Which of 10 crystals of two elements has a minimum direct gap of 2.18 eV, within 0.20 eV? The minimum direct gap is calculated for one candidate at a time with revPBE+D3(BJ) in Quantum ESPRESSO. The geometries were taken from an earlier relaxation with PBEsol. The candidates and their known mean atomic masses are listed here.

| candidate | mean atomic mass (u) |
|---|---|
| SiC (R3m) | 20.05 |
| GaSb (wurtzite) | 95.74 |
| Si3N4 (P6_3/m) | 20.04 |
| SnO2 (P3_221) | 50.24 |
| SiO2 (P3_221) | 20.03 |
| SiO2 (I4_1/amd) | 20.03 |
| SiO2 (rutile) | 20.03 |
| SiO2 (P4_12_12) | 20.03 |
| Ge3N4 (P6_3/m) | 39.13 |
| CsBr (rock salt) | 106.41 |

In earlier results for crystals of two elements, those with a higher mean atomic mass have mostly shown a smaller minimum direct gap. The search makes use of this.

For SiO2 (P4_12_12), the first candidate, the minimum direct gap comes out at 5.88 eV. The value lies above the target, so SnO2, whose mean atomic mass of 50.24 u is higher, is calculated next, giving 1.96 eV. A straight line through the last two results puts the target at a mean atomic mass of about 48.54 u. Of the candidates left, Ge3N4 comes nearest (39.13 u), and it gives 2.09 eV. As the value meets the target of 2.18 eV within the tolerance, the search ends with this crystal.